This section searches 11 crystals that contain lead for a longitudinal speed of sound of 2.29 km/s, within 0.10 km/s. Each candidate is calculated in turn with CHGNet 0.3.0 in the chgnet package.

Earlier calculations give the volume per atom for every candidate. They are listed below.

```
candidate   structure  volume per atom (Å³)
Pb4TeSe3        Pm-3m                  31.3
Hf2SiPbO8          P2                  11.6
Ca3PbO          Pm-3m                  23.4
Ba3PbO          Pm-3m                  34.2
NbPbNO2        P4/mmm                  13.8
Ba2PbO4        I4/mmm                  18.5
PbTe        rock salt                  35.5
SrMgMoPbO6        I-4                  13.0
ZrFe2PbO6          R3                  12.6
Sr3PbO          Pm-3m                  28.4
PbSbNO2        P4/mmm                  13.8
```

Among crystals that contain lead, a larger volume per atom mostly goes with a lower longitudinal speed of sound. The search uses this to pick candidates.

Hf2SiPbO8 is calculated first. It gives 5.96 km/s. This result is too high. A crystal with a larger volume per atom is therefore next. This is PbTe, with a volume per atom of 35.5 Å³. It gives 2.28 km/s. This value is close enough to the target. No further crystal is checked.